The biaxial strain in the (001) plane that gives NbSi2 (Cmcm) a chosen volume per atom

The task is to find a biaxial strain in the (001) plane for NbSi2 (Cmcm). At that biaxial strain in the (001) plane, the volume per atom should be 15.54 Å³, within 0.04 Å³. Calculations with rVV10 in VASP 6.6.1 answer this. The settings at which a calculation may be performed are restricted to -1.2, 0, +1.2 and +2.4 %.

The search begins at +1.2 %. There the value is 15.79 Å³. So far the result was too high. It is known that stretching a crystal usually gives it more volume. That pointed to 0 % as the next setting. The run gave 15.53 Å³. The target is 15.54 Å³, and this is within the tolerance. We stop here.